**Solution: a crystal among crystals of three elements with a set elastic constant C12**

Problem: find a crystal among 12 crystals of three elements with an elastic constant C12 of 124 GPa, within 6 GPa. Method: calculate the elastic constant C12 with PET-OMat-S in UPET 0.3.1, candidate by candidate. We begin from earlier calculations, which give the following volume per atom for the candidates.

| candidate | structure | volume per atom (Å³) |
|---|---|---|
| TiCoAg2 | P4mm | 15.79 |
| CsLaCl4 | R-3m | 34.72 |
| TiCoN2 | P3m1 | 9.90 |
| Rb2WI6 | Fm-3m | 43.74 |
| Al3CoCu | I4mm | 13.33 |
| CoNi6Pt | R-3m | 11.57 |
| NiAuSb2 | P-3m1 | 20.90 |
| CaSiGe | R3m | 23.49 |
| Ni6SiS2 | I4mm | 12.17 |
| Ge2TeSe | R-3m | 24.88 |
| Co3PtSi4 | R3 | 11.81 |
| TiMoN | R3m | 12.38 |

The choice is guided by earlier results for crystals of three elements, in which a larger volume per atom mostly comes with a lower elastic constant C12.

1. For the first candidate, Ge2TeSe, the calculation gives 24 GPa.
2. Too low. A smaller volume per atom should help, so the next candidate is TiCoN2, with a volume per atom of 9.90 Å³. It gives 163 GPa.
3. A straight line through the last two results puts the target at a volume per atom of about 14.10 Å³. Among the remaining candidates, Al3CoCu comes nearest, with 13.33 Å³, and gives 81 GPa.
4. From a straight line through the two latest results, we expect the target near a volume per atom of 11.53 Å³. The nearest remaining candidate is CoNi6Pt, with 11.57 Å³, which gives 163 GPa.
5. This is too high, so the next candidate should have a larger volume per atom: TiMoN, with 12.38 Å³. It gives 125 GPa.

Its value matches the target of 124 GPa within the tolerance, and the search stops after five runs.